At which thickness of a hydrogen-capped film with (110) faces does the band gap of C (diamond) come to 1.911 eV, within 0.020 eV? We answer this with revPBE+D3(BJ) calculations in GPAW. For the structures, we relied on a prior relaxation with PBEsol. The workflow supports runs at 5, 10.1, 15.1 and 20.1 Å and at no other settings.

The starting point is 10.1 Å, with a result of 2.041 eV.

The result is too high, and with just one run the direction is unclear. We therefore try 20.1 Å, which gives 1.897 eV.

This meets the target of 1.911 eV within the tolerance, so no further runs are needed.